The task is to find the pressure at which CdSnO2 (P4/nmm) has a lattice parameter c of 7.76 Å, to within 0.01 Å. Each run uses PBE+D3(BJ) in VASP. Runs can only be done at 0, 0.5, 1 and 1.5 GPa. Nothing in between is available.

At 0 GPa, the first calculation yields 7.90 Å. We know that pressure usually shortens the lattice parameters. With the value so far too high, the next setting to try is 0.5 GPa. It gives 7.83 Å. A straight line through the last two runs reaches the target at about 1.00 GPa. The nearest available setting is 1 GPa, which gives 7.76 Å. The target of 7.76 Å is met within the tolerance, and the search finishes after three runs.